For Al3Ga3P5N (Cm) we search for the strain along [010] under uniaxial stress that gives a volume per atom of 19.547 Å³ within 0.020 Å³. Each run is a PBE calculation in SIESTA. Only 0, +1, +2 and +3 % are available as settings for a run.

The first run, at 0 %, gives 19.423 Å³. The current result is too low. It helps to recall that stretching a crystal usually gives it more volume. Following that, we moved to +2 %, with a result of 19.642 Å³. Fitting a straight line to the last two runs gives an estimate of about +1.1 %. We take +1 %, as close as we can get, and obtain 19.535 Å³. The result lies within the tolerance, and we stop the search at this point.